Task: find which of 11 crystals that contain gold has a mean nearest-neighbour distance of 2.06 Å within 0.03 Å, calculating the mean nearest-neighbour distance with PBEsol in the unnamed plane-wave code for one candidate at a time.

The mean atomic mass, already known, is listed for each candidate:

```
candidate            mean atomic mass (u)
YAuO3 (R32)                          66.8
YGaAu (P6_3/mmc)                    118.5
NaAu2 (P6/mmm)                      139.0
Al4CuAu (Cmme)                       61.4
Al3Ni2Au3 (P4mm)                     98.7
InAu4Sn2Sb (I4/mmm)                 157.7
CuAuSn (R-3m)                       126.4
Li4NbAu3O8 (C2/m)                    52.5
AuSb4 (C2/c)                        136.8
In2NiAu (C2/m)                      121.3
NaAuO (Cmme)                         78.7
```

Guide: for crystals that contain gold, earlier results show a larger mean nearest-neighbour distance mostly where the mean atomic mass is higher.

The first candidate is Al3Ni2Au3, with a mean nearest-neighbour distance of 2.56 Å. To come down, the search turns to a lower mean atomic mass: Li4NbAu3O8 (mean atomic mass 52.5 u) yields 2.04 Å. This matches 2.06 Å within the tolerance, so this crystal is the one looked for.